We want to find the biaxial strain in the (001) plane that brings the strain normal to the plane of TiNbCo6 (P4/mmm) to 1.31 %, give or take 0.20 %, using PBEsol in VASP 6.6.1. Runs can be done at -1.5, -0.75, +0.75 and +1.5 %, but not at any setting in between or beyond.

The search begins at +0.75 %, with a result of −0.80 %.
The current result is too low. Given that a crystal that is stretched in a plane usually gets thinner across it, the setting −1.5 % is the sensible next step, and it yields 1.65 %.
The target lies between the results at −1.5 % and +0.75 %, so the next run is at −0.75 %, between the two. It gives 0.83 %.
The target of 1.31 % sits between the results of two neighbouring settings, −1.5 % and −0.75 %, but neither result is close enough. −1.5 % is the nearer of the two, with 1.65 %. Joining the two results with a straight line gives an estimate of about −1.19 %.